**Target mean nearest-neighbour distance search across crystals of three elements**

Task: among 15 crystals of three elements, locate one whose mean nearest-neighbour distance lies within 0.030 Å of 2.781 Å. Each candidate gets its own HSE06 calculation in the unnamed plane-wave code. The table below gives the mean atomic mass, known in advance, for each candidate.

| candidate | mean atomic mass (u) |
|---|---|
| Al4CoPd4 (Cm) | 65.8 |
| Ti3MoSi2 (Fmm2) | 49.3 |
| HfAlNi2 (Heusler) | 80.7 |
| CuPdO2 (R-3m) | 50.5 |
| VCrNi8 (P4/m) | 57.2 |
| ZrTa8Nb (P-1) | 163.2 |
| PdIrGe2 (P2_1/c) | 111.0 |
| Ta5Mo3N8 (Amm2) | 81.5 |
| InRuPb (Imma) | 141.0 |
| Ga3In5Sb8 (I-4m2) | 109.8 |
| HfTi3O8 (Immm) | 37.5 |
| CoNiGe2 (Pmc2_1) | 65.7 |
| Ca2PtO4 (Pbam) | 48.5 |
| LaAlGa (P-6m2) | 78.5 |
| Sr2PdO3 (Immm) | 54.9 |

For crystals of three elements, earlier results link a higher mean atomic mass to a larger mean nearest-neighbour distance in most cases. That guides which candidate comes next.

Starting candidate Al4CoPd4. Result: 2.489 Å. Since the value is too low, we try Ga3In5Sb8, which has a higher mean atomic mass (109.8 u). Result: 2.720 Å. From the last two results, a straight line places the target at a mean atomic mass of about 121.4 u. PdIrGe2, with 111.0 u, lies closest and yields 2.460 Å. The result for PdIrGe2 moves away from the target, against the rule of thumb. So the mean atomic mass is not all that counts, and we continue. Since the value is too low, we try InRuPb, which has a higher mean atomic mass (141.0 u). Result: 2.789 Å. That settles it. This crystal is the one sought, found after four runs.